Among 14 crystals that contain silicon, we look for one whose maximum zone-centre phonon frequency without LO shift comes to 336.14 cm⁻¹ within 30.00 cm⁻¹, calculating the maximum zone-centre phonon frequency without LO shift with PBEsol in the unnamed plane-wave code for one candidate after another. For guidance we have the mean atomic mass of each candidate, which is known in advance and given in the following table.

| candidate | structure | mean atomic mass (u) |
|---|---|---|
| Hf2SiGeO8 | I-4m2 | 49 |
| PdPtSi2 | P2_1/m | 89 |
| TaWSi2Ge2 | P4/mmm | 94 |
| Si3Ge6SnPb2 | P31m | 88 |
| NbMoSiC | P-6m2 | 57 |
| Sr3TaIn3Si2O14 | P321 | 46 |
| HfTi2WSi4 | Pmm2 | 71 |
| Ti4SiC3 | P6_3/mmc | 32 |
| CaZnSi2O6 | C2/c | 26 |
| NbWSi4 | P4/mmm | 65 |
| Mg2SiGeN4 | Pc | 26 |
| Si4Ge | R3m | 37 |
| CdCu2SiTe4 | Aem2 | 97 |
| PdWSi | half-Heusler | 106 |

Earlier results for crystals that contain silicon show that those with a higher mean atomic mass mostly have a lower maximum zone-centre phonon frequency without LO shift. This guides the choice among the candidates.

1. A first calculation, for PdWSi, gives 256.74 cm⁻¹.
2. Being too low, this points towards a lower mean atomic mass. The candidate CdCu2SiTe4, with a mean atomic mass of 97 u, gives 334.29 cm⁻¹.

With this value inside the tolerance, the crystal in question has been found.